Which of 9 crystals of space group R-3m has an elastic constant C11 of 427.69 GPa, within 10.00 GPa? The elastic constant C11 is calculated with PBEsol in ABINIT, one candidate at a time.

From previous calculations, the volume per atom of every candidate is known. The table lists them.

| candidate | volume per atom (Å³) |
|---|---|
| CdPbSe2 | 25.222 |
| Sc4C3 | 15.699 |
| MgGeO2 | 11.258 |
| ScAlIn2N4 | 11.178 |
| ScInN2 | 11.862 |
| MgZnSe2 | 19.320 |
| CaPbF4 | 15.191 |
| ScAlN2 | 9.725 |
| KAsS2 | 22.426 |

Earlier results for crystals of space group R-3m show that those with a larger volume per atom mostly have a lower elastic constant C11, which helps guide the choice.

The search opens with MgZnSe2, and the result is 123.65 GPa. Since the value falls short, we turn to ScAlN2, with a smaller volume per atom of 9.725 Å³. The result is 479.25 GPa. By a straight line through the two latest points, the target corresponds to a volume per atom of about 11.116 Å³. We pick ScAlIn2N4, at 11.178 Å³, and get 381.91 GPa. The results so far, together with the search rule, narrow the wanted volume per atom to between 9.725 Å³ and 11.178 Å³. Unfortunately, no candidate left to try falls there, so the search ends here. The closest value we saw was 381.91 GPa, for ScAlIn2N4.